Among 12 films that contain tellurium, one was sought with an ionisation energy of 4.958 eV, within 0.030 eV. The PBEsol calculations, run in GPAW, took one candidate at a time. Earlier calculations had already given the band gap of each candidate, as listed below.

```
candidate          crystal structure    film  band gap (eV)
Pb4TeSe3(100)                   C2/m   7.1 Å           0.23
Zn2TeSe(11-20)                  P3m1   4.1 Å           2.74
GeTe(001)                     P4/nmm  13.3 Å           0.39
Ge3Sn2Te3Se2(010)                 Cm   4.2 Å           0.49
Ge2TeS(010)                       Cm   9.9 Å           0.54
Pb3Te2Se(10-10)                P-3m1   7.7 Å           0.55
Ca2Ge2Te3Se3(010)                 Cm   9.6 Å           0.82
Cd2Hg3Te4Se(100)                Imm2   4.6 Å           1.50
ZnCd2Te2S(11-20)                P3m1   6.5 Å           1.58
IrSbTe(100)                   Pca2_1  16.0 Å           0.23
HgTe(10-10)                 wurtzite  15.9 Å           0.23
NaGaTe2(101)                  I4/mcm  10.4 Å           0.93
```

The choice of candidates drew on a pattern seen earlier in films that contain tellurium: where the band gap was larger, the ionisation energy was mostly higher as well.

The calculation for Ca2Ge2Te3Se3(010), the first candidate, gave 4.803 eV. Since the value was below the target, NaGaTe2(101) was tried next, with a larger band gap of 0.93 eV. The result was 4.950 eV. This crystal met the target, and the search ended there.